Adjustment of pressure to reach a specified change in volume per atom for La2TiRuO6 (P4/mmm)

For La2TiRuO6 (P4/mmm), the pressure yielding a change in volume per atom of -4.0 % to within 0.1 % is sought. SevenNet-l3i5 calculations with SevenNet 0.13.0 are used for this purpose. No settings other than 2, 4, 6 and 8 GPa were available for the calculations.

At 6 GPa, a value of -3.0 % is obtained. The result is too high. Since a single run does not indicate which direction to take, a further calculation at 8 GPa is made, yielding -4.0 %. The target of -4.0 % is thus met within the tolerance, and no further runs were required.